Here is how I searched 9 crystals that contain magnesium for a c-axis lattice thermal conductivity at 300 K of 18 W/(m K), within 1 W/(m K). The runs used PBEsol in GPAW, one candidate at a time.

Here is the Debye temperature of each candidate from earlier calculations.

```
candidate  structure  elastic Debye temperature (K)
Ca2MgTe3       P-3m1                         254.08
MgS         wurtzite                         346.17
MgCdSe2        P-4m2                         204.25
CaMgS2        P4/mmm                         502.82
MgCdS2         P-4m2                         261.72
MgCdTe2        P-4m2                         169.01
MgGeN2          P3m1                         587.23
Ca2MgS3        P-3m1                         478.28
MgF2          rutile                         599.39
```

For crystals that contain magnesium, earlier results show a clear trend. A higher Debye temperature usually means a higher c-axis lattice thermal conductivity at 300 K. So I picked candidates with that in mind.

1. The first candidate was MgS. Its c-axis lattice thermal conductivity at 300 K came out at 31 W/(m K).
2. The result was above the target. So I went to a lower Debye temperature and chose MgCdSe2 (204.25 K). That gave 6 W/(m K).
3. The last two results, on a straight line, call for a Debye temperature near 272.37 K. Among the remaining crystals, MgCdS2 is closest with 261.72 K. Its result was 9 W/(m K).

I stopped the search after three runs. We were aiming at 18 W/(m K), and the crystal did not turn up. From the results and the search rule, its Debye temperature should be between 261.72 K and 346.17 K. There is no untried candidate in that range. The nearest result was for MgCdS2, at 9 W/(m K).